We want the density of KAuSeO6 (P312) to come to 5.570 g/cm³, give or take 0.050 g/cm³, and we look for the pressure that does this. Each run is a SevenNet-0 calculation in SevenNet 0.13.0. Our choice is restricted to 0, 4, 8 and 12 GPa, because these are the only settings at which a run can be done.

The starting run at 0 GPa comes out at 4.814 g/cm³. At this point the value is too low. Recall that pressure raises the density. Following this, we move to 4 GPa, which gives 5.230 g/cm³.

Fitting a straight line through the last two results gives about 7.3 GPa. The next run is at 8 GPa, as close as we can get, and it gives 5.579 g/cm³. With 5.579 g/cm³ at 8 GPa, we are within range of 5.570 g/cm³, and the search ends after three runs.